Calculations with PBEsol in VASP were used to locate the biaxial strain in the (010) plane at which the mean nearest-neighbour distance of WMoAs2P2 (Cm) came to 2.3549 Å, within 0.0010 Å. Only the settings 0, +0.75, +1.5 and +2.25 % were available for the calculations.

The first run, at +0.75 %, gave 2.3639 Å.

The result was too high, so the next setting was taken on the side indicated by the relation that stretching a crystal usually moves its atoms apart. 0 % was then calculated, giving 2.3546 Å.

The target of 2.3549 Å was thus met within the tolerance, and no further runs were made.